For Mo2Se3S (Imm2), the biaxial strain in the (010) plane is varied until the volume per atom comes to 19.147 Å³ within 0.060 Å³, with each run calculated by LDA in CP2K. For now, the runs are limited to the settings -1, 0, +1 and +2 %.

Starting at 0 %, the calculation gives 18.992 Å³.

Our value at this stage is too low, and stretching a crystal usually gives it more volume. The next setting is therefore +2 %, with a result of 19.573 Å³.

Using a straight line through the two latest results gives about +0.5 %, and the run at +1 %, the nearest setting, gives 19.286 Å³.

No available setting gives a result within the tolerance. The target 19.147 Å³ falls between the results for 0 % and +1 %, two neighbours, and +1 % comes closest at 19.286 Å³. Interpolating in a straight line gives about +0.5 %.